Calculations with PBE in VASP 6.6.1 are run on one candidate at a time to find which of 9 films that contain vanadium has an ionisation energy of 3.8 eV, within 0.1 eV.

Earlier calculations give the mean nearest-neighbour distance of each candidate, and these values are listed in the following table.

| candidate | crystal structure | film | mean nearest-neighbour distance (Å) |
|---|---|---|---|
| VAlO4(100) | I-4m2 | 7.4 Å | 1.755 |
| CaV2O6(010) | C2/m | 5.5 Å | 1.764 |
| GdVO4(110) | I4_1/amd | 7.7 Å | 1.826 |
| NbVO4(100) | I-4m2 | 3.9 Å | 1.896 |
| VCrO4(110) | I4_1md | 4.6 Å | 1.773 |
| LuYV2O8(100) | I-4m2 | 7.1 Å | 1.801 |
| HfVSi4(010) | Amm2 | 7.1 Å | 2.481 |
| Na4VSbAs4(010) | I222 | 14.0 Å | 2.643 |
| BiVO4(110) | I4_1/amd | 7.8 Å | 1.833 |

Earlier results for films that contain vanadium show that those with a larger mean nearest-neighbour distance mostly have a lower ionisation energy, and this guided the choice of candidates. The search begins with GdVO4(110), and the calculation gives 7.3 eV. Being above the target, this calls for a larger mean nearest-neighbour distance. The next candidate is therefore Na4VSbAs4(010), whose mean nearest-neighbour distance of 2.643 Å leads to 3.7 eV. That result matches the target of 3.8 eV, so this crystal is the one that was sought.